Here I determine the biaxial strain in the (100) plane at which Mg2AlCuSe4 (I-42m) reaches a strain normal to the plane of −2.24 %, within 0.40 %, by calculation with PET-OMAD-S in UPET. I can only carry out calculations at -3, -1.5, +1.5 and +3 % and at no other setting.

My first calculation is at +3 %, and the result is −4.20 %. So far the value is too low. From physics, a crystal that is stretched in a plane usually gets thinner across it. I therefore continue with −1.5 %, and the result is 1.99 %.

I draw a straight line through the last two results. It meets the target near +1.6 %, so I run at +1.5 %, the closest setting, and get −2.06 %. That is close enough to the target of −2.24 %, and I stop.